The share of Fe replaced by Ru is sought at which NbFeSb (half-Heusler) has a transverse speed of sound of 3.08 km/s, to within 0.02 km/s. The transverse speed of sound is calculated with PBEsol using VASP 6.6.1. Calculations are available only at the following settings: 0, 25, 50, 75 and 100 %.

A first calculation at 0 % gives 3.15 km/s. The first run used the extreme setting at one end of the available range, and its value was already too high. Only settings on one side of it could therefore bring the value down, and the next run used 50 %, which gave 2.94 km/s.

A linear estimate based on the last two runs points to about 17 %, and the nearest available setting, 25 %, yields 3.03 km/s. The search ends without a match. The settings 0 % and 25 % are adjacent, and their results bracket the target of 3.08 km/s, yet both fall outside the tolerance. The closest result, 3.03 km/s, belongs to 25 %. A straight line between the two results meets the target at approximately 15 %.